For Si5Ge3C4 (Pm), the biaxial strain in the (100) plane was sought at which the mean nearest-neighbour distance equals 1.9244 Å, within 0.0020 Å. The answer was obtained from r2SCAN calculations in VASP. No runs can be made at settings other than -2.4, -1.2, 0, +1.2 and +2.4 %.

First, a run at +1.2 % was made, giving 1.9422 Å. So far the value is too high. The next setting, -1.2 %, was picked on the side indicated by the fact that stretching a crystal usually moves its atoms apart, and it gave 1.9232 Å. This lies within the tolerance, and the search was stopped after two runs.